## Matching a wanted bulk modulus among crystals of two elements

The task: find among 14 crystals of two elements one whose bulk modulus is 262.13 GPa, within 9.00 GPa. I worked through the candidates one at a time with PET-MAD-S 1.6 in UPET 0.3.1. Before choosing, it helps to look at the mean nearest-neighbour distance of the candidates, which earlier calculations have already supplied. The table below gathers them.

| candidate | structure | mean nearest-neighbour distance (Å) |
|---|---|---|
| Si3N4 | I-43d | 1.7438 |
| PbTe | rock salt | 3.2757 |
| ZnPd | CsCl type | 2.6261 |
| LaPd3 | Cu3Au type | 2.9684 |
| TaV6 | I4/mmm | 2.6205 |
| NbBi | I4_1md | 2.8725 |
| NiSi | P2_13 | 2.3170 |
| FeSe2 | Pnnm | 2.3653 |
| Hf3P4 | C2/m | 2.5678 |
| Ta2C | P-31m | 2.1728 |
| MgTe | rock salt | 2.9765 |
| TaW | Imma | 2.7701 |
| NaIn3 | Cu3Au type | 3.2872 |
| Nb3Al | Fm-3m | 2.8310 |

To pick the next candidate, I leaned on a pattern seen in earlier results for crystals of two elements: where the mean nearest-neighbour distance is larger, the bulk modulus is mostly lower.

1. First up is NaIn3, with a bulk modulus of 31.88 GPa.
2. Since the value is too low, I chose Si3N4, with a mean nearest-neighbour distance of 1.7438 Å, which is smaller. The result is 258.59 GPa.

This crystal fits the target of 262.13 GPa, and I stopped there after two runs.